The strain normal to the plane of Zr2HfTaGe4 (Pmmm) depends on the biaxial strain in the (010) plane. Using PET-OMAD-S in UPET 0.3.1, we search for the setting that brings it to 0.75 %, within 0.08 %. Runs are available at -1, -0.5, +0.5 and +1 % and at no other settings.

At −0.5 %, the calculation yields 0.40 %. Because the current value is too low and a crystal that is stretched in a plane usually gets thinner across it, the setting is moved accordingly. The run at −1 % gives 0.77 %. This agrees with the target of 0.75 % within the tolerance, which concludes the search after two runs. An interpolation between the runs places the exact value of 0.75 % at about −0.973 %.